FeCo (CsCl type): the share of Co replaced by Mn needed for a target maximum atomic spin moment

For FeCo (CsCl type), the share of Co replaced by Mn is sought that brings the maximum atomic spin moment to 2.15 μB, within 0.04 μB, using r2SCAN-L calculations in VASP. Structures come from a prior relaxation with PBEsol. The accessible settings are limited to 0, 33.3, 66.7 and 100 %.

The search starts at 0 %, which gives 2.81 μB.
Starting from an end of the range gave a value that was too high. All remaining settings lie on one side, and 66.7 % is next. The result is 2.18 μB.
The value falls within the tolerance, and no further runs are needed.